Pressure required for a target Young's modulus in Cr (bcc)

This memo describes a search for the pressure at which Cr (bcc) has a Young's modulus of 269 GPa, within 1 GPa. Each run is a calculation with PET-OMAD-S in UPET. Calculations can be run only at the following settings: 0, 2, 4, 6 and 8 GPa.

We start at 0 GPa, which gives 248 GPa.

The starting setting sat at the edge of what is available, and the value it produced is too low. That leaves only settings on one side. Running 2 GPa next gives 255 GPa.

From the last two runs, a linear estimate places the target near 6.0 GPa. The run at 6 GPa, the nearest available setting, gives 269 GPa.

This meets the tolerance, and no further runs are needed.